### Finding a crystal with a given bulk modulus among crystals that contain copper

The task is to find, among 9 crystals that contain copper, one with a bulk modulus of 100 GPa to within 4 GPa. I run PET-OMat-S in UPET for one candidate after another. The table gives the volume per atom of each candidate, taken from earlier calculations.

```json
[
  {"candidate": "Cu2B2Te3S", "structure": "C2", "volume per atom (Å³)": 19.74},
  {"candidate": "ZrInCuBi", "structure": "P4/nmm", "volume per atom (Å³)": 21.29},
  {"candidate": "Mg3Cu3P4", "structure": "P-43m", "volume per atom (Å³)": 18.02},
  {"candidate": "CrCuGe2O6", "structure": "R3", "volume per atom (Å³)": 10.28},
  {"candidate": "La2VCuO6", "structure": "P4/mmm", "volume per atom (Å³)": 12.07},
  {"candidate": "Ni2Cu3", "structure": "Immm", "volume per atom (Å³)": 11.29},
  {"candidate": "Zn2CdCuO4", "structure": "Amm2", "volume per atom (Å³)": 14.01},
  {"candidate": "ScIn2Cu3O6", "structure": "C2/m", "volume per atom (Å³)": 13.88},
  {"candidate": "CuBr", "structure": "zinc blende", "volume per atom (Å³)": 23.18}
]
```

The choice follows what earlier results show for crystals that contain copper, namely that the bulk modulus tends to fall as the volume per atom rises. My first run is for Ni2Cu3, and the result is 167 GPa. That is too high, so I take a crystal with a larger volume per atom next: Mg3Cu3P4, whose volume per atom is 18.02 Å³. It gives 75 GPa. Too low, so I move to a smaller volume per atom and pick Zn2CdCuO4 (14.01 Å³). The result is 100 GPa. That matches the target of 100 GPa within the tolerance, and I stop after three runs.